Finding the pressure that gives Sn (diamond) a target density

This section searches for the pressure at which Sn (diamond) has a density of 5.629 g/cm³, within 0.040 g/cm³. The runs use PBE in Quantum ESPRESSO 7.5. The data set covers 0, 2, 4 and 6 GPa and no intermediate settings.

At 0 GPa, the starting run gives 5.352 g/cm³. It is known that pressure raises the density. With the current value too low, the next setting is 4 GPa, and it gives 5.853 g/cm³. The last two runs, joined by a straight line, point to about 2.2 GPa. The nearest setting available is 2 GPa, and it gives 5.622 g/cm³. This is within the tolerance, so the search ends here.